Screening crystals of space group Imm2 that contain sulfur by minimum direct gap

We have 9 crystals of space group Imm2 that contain sulfur. We want one with a minimum direct gap of 2.5 eV, give or take 0.1 eV. Each candidate is calculated in turn with LAK in VASP. These calculations use structures that were relaxed with r2SCAN.

The table gives the known mean atomic mass of each candidate:

```json
[
  {"candidate": "Na3LiZn2S4", "mean atomic mass (u)": 33},
  {"candidate": "Ga2S3", "mean atomic mass (u)": 47},
  {"candidate": "CdHg2Se2S", "mean atomic mass (u)": 117},
  {"candidate": "Mg7SeS6", "mean atomic mass (u)": 32},
  {"candidate": "Zn7SeS6", "mean atomic mass (u)": 52},
  {"candidate": "Zn2CdSe2S", "mean atomic mass (u)": 72},
  {"candidate": "Ba3In2S3O3", "mean atomic mass (u)": 71},
  {"candidate": "Zn2BeTeS2", "mean atomic mass (u)": 55},
  {"candidate": "BaSrSn2S6", "mean atomic mass (u)": 65}
]
```

Among crystals of space group Imm2 that contain sulfur, a higher mean atomic mass mostly goes with a smaller minimum direct gap. Earlier results show this. It guides which candidate to try next.

The search begins with BaSrSn2S6, which gives 0.5 eV. The result is too low. Mg7SeS6 has a lower mean atomic mass, namely 32 u. It comes out at 4.0 eV. The linear estimate from the last two results is a mean atomic mass of about 46 u. Among the remaining candidates, Ga2S3 is nearest, with 47 u. The result is 2.5 eV. That crystal meets the target of 2.5 eV. The search ends after three runs.